**Status of the search among crystals that contain tin for a wanted mean nearest-neighbour distance**

This search covers 15 crystals that contain tin. The target is a mean nearest-neighbour distance of 2.1792 Å, with a tolerance of 0.0200 Å, and I calculate the candidates singly with PET-OMAD-S+D3(BJ) in UPET 0.3.1.

Here is the mean atomic mass of every candidate, known in advance.

| candidate | structure | mean atomic mass (u) |
|---|---|---|
| SnPbO3 | Imma | 75 |
| SrSnO3 | Imma | 51 |
| GeSnO4 | I-4m2 | 43 |
| Ba2TiSnO6 | Fm-3m | 54 |
| Ba4ZrTiSn2O12 | I4/mmm | 56 |
| HfSn3O8 | Pmmm | 55 |
| TiSnO4 | Cmmm | 38 |
| SiGe4Sn3 | P3m1 | 84 |
| SnO2 | rutile | 50 |
| Si4SnC5 | R3m | 29 |
| Ge3Sn3N8 | P-6 | 49 |
| Cu2ZnSnSe4 | I-42m | 78 |
| SnSiO4 | P2 | 35 |
| Mg2SnO4 | spinel | 33 |
| Zn3CdSn2O8 | Pm | 48 |

To choose the next candidate, I relied on earlier results for crystals that contain tin: in these, a higher mean atomic mass mostly comes with a larger mean nearest-neighbour distance.

First I calculated Si4SnC5, and the mean nearest-neighbour distance is 1.8943 Å. Since the result is too low, I moved to SrSnO3, whose mean atomic mass is higher at 51 u. The result is 2.1292 Å. Drawing a straight line through the two latest results suggests a mean atomic mass of roughly 56 u. The closest remaining crystal is Ba4ZrTiSn2O12, at 56 u, which yields 2.1826 Å. I therefore ended the search here, since this is the crystal I set out to find.